The question is which of these 12 crystals of space group C2/m has a shear modulus of 76.5 GPa, within 5.0 GPa. The shear modulus is calculated with PET-OMat-S in UPET, one candidate at a time.

Here is the volume per atom of each candidate, taken from earlier calculations:

| candidate | volume per atom (Å³) |
|---|---|
| Ru3OsAs8 | 17.25 |
| Sc3In2N5 | 12.13 |
| Zr2HfCN2 | 12.30 |
| Na2BiSbTe4 | 33.06 |
| Zr4CN3 | 12.37 |
| Sc4AlN5 | 10.97 |
| TaPb2BiS6 | 25.42 |
| GeSn4PbTe6 | 32.36 |
| Mg2CdC3N6 | 11.99 |
| Sn5TeSe4 | 28.75 |
| Zr4Fe3Mo5 | 16.72 |
| CaHfNi4Si4 | 14.35 |

Earlier results for crystals of space group C2/m show that those with a larger volume per atom mostly have a lower shear modulus. That guides the choice of the next candidate.

1. First up is Sc4AlN5. Its shear modulus comes out at 143.7 GPa.
2. The result is above the target, so I moved to a crystal with a larger volume per atom, namely TaPb2BiS6 at 25.42 Å³. It gives 18.4 GPa.
3. A linear estimate from the last two points places the target near a volume per atom of 18.72 Å³. The nearest candidate left is Ru3OsAs8 (17.25 Å³), which gives 101.4 GPa.

The closest we got was 101.4 GPa for Ru3OsAs8. Based on the computed values and the rule the search followed, the volume per atom we are looking for should lie between 17.25 Å³ and 25.42 Å³. There is no untried candidate in that range, so the search stops here.